**The mean nearest-neighbour distance of W2Mo2Se5S3 (P3m1) versus the biaxial strain in the (0001) plane, and where it meets the target**

Here the goal is a mean nearest-neighbour distance of 2.4706 Å for W2Mo2Se5S3 (P3m1), within 0.0010 Å, and the setting to vary is biaxial strain in the (0001) plane. All runs use MACE-MPA-0+D3(BJ) in MACE. Runs were only possible at -3, -2, -1 and 0 %, so the answer is limited to those points.

A first run at 0 % yields 2.4735 Å. Given that stretching a crystal usually moves its atoms apart and that the result is too high, -1 % is next. That run returned 2.4676 Å. The search ends without a match. Results for -1 % and 0 % bracket 2.4706 Å, yet both miss the tolerance. Of the two, 0 % is closer (2.4735 Å). A linear estimate puts the target at about -0.5 %.